**Finding a crystal with a chosen density among crystals that contain selenium**

This section searches 10 crystals that contain selenium for a density of 7.64 g/cm³, with a tolerance of 0.05 g/cm³. The density is calculated for each candidate in turn, with rev-vdW-DF2 in VASP 6.6.1. The mean atomic mass of each candidate is already known and is listed below:

| candidate | structure | mean atomic mass (u) |
|---|---|---|
| TiMoSnSe6 | Cm | 82 |
| Ge2BiSbSe5 | P3m1 | 97 |
| VWMo2Se8 | Pmm2 | 88 |
| HfMoTe2Se2 | P-6m2 | 115 |
| HgPbSe2 | P-6m2 | 141 |
| Nb2Sn2SeS7 | P3m1 | 61 |
| SnPbSeS | Pm | 109 |
| TiVPtSe6 | P3m1 | 85 |
| CrSe2 | CdI2 type | 70 |
| PtSn3Se8 | C2/m | 99 |

Among crystals that contain selenium, a higher mean atomic mass has mostly gone with a higher density in earlier results, and the search uses this as a guide.

The calculation for CrSe2, the first candidate, gives 5.87 g/cm³.

To bring the value up, a crystal with a higher mean atomic mass is chosen: HfMoTe2Se2, at 115 u. It gives 7.65 g/cm³.

With this result the target is met, and the search among the crystals is complete.